Tuning the mean nearest-neighbour distance of ZnAlGaO4 (Imma) by biaxial strain in the (100) plane

Calculations with PET-OMat-S+D3(BJ), done in UPET 0.3.1, are used to find the biaxial strain in the (100) plane at which the mean nearest-neighbour distance of ZnAlGaO4 (Imma) comes to 1.9678 Å, within a tolerance of 0.0020 Å. For reference, the available settings are 0, +1.5, +3 and +4.5 %, and no others.

The first run, at 0 %, gives 1.9447 Å. The value so far is too low. Since stretching a crystal usually moves its atoms apart, the next run moves to +1.5 %, which gives 1.9575 Å.

From the last two runs, a linear estimate gives roughly +2.7 %. The next run is at +3 %, the nearest available setting, with a result of 1.9690 Å. This lies within the tolerance, so the search ends after three runs.